This search goes through 11 crystals that contain phosphorus to find a band gap of 0.90 eV within 0.06 eV. The calculations use LDA in GPAW, one candidate at a time. All crystal structures had previously been relaxed using PBEsol. Below, each candidate is listed with its known mean atomic mass.

| candidate | structure | mean atomic mass (u) |
|---|---|---|
| AlIn2SbP2 | I-4m2 | 73.39 |
| P2S5 | Fdd2 | 31.75 |
| AlB2SbP2 | P3m1 | 38.72 |
| Ca2Si2AsP2Br3 | Cm | 51.29 |
| LiBeP | P4/nmm | 15.64 |
| TaNb4P5 | P-6m2 | 70.74 |
| Nb3AsP2 | Cm | 69.26 |
| Zn3BiAs2P | P-6m2 | 83.71 |
| HfCoP | Pnma | 89.47 |
| PbPS3 | P2_1/c | 66.87 |
| Ga2AsP | R3m | 61.34 |

For crystals that contain phosphorus, earlier results link the mean atomic mass to the band gap. Those with a higher mean atomic mass mostly have a smaller band gap. The search makes use of this trend.

Candidate 1 is HfCoP. Its band gap is 0.00 eV. The result is below the target. A lower mean atomic mass is chosen next: Ga2AsP, with 61.34 u, which gives 0.89 eV. This value is within the tolerance. The search ends with this crystal, after two runs.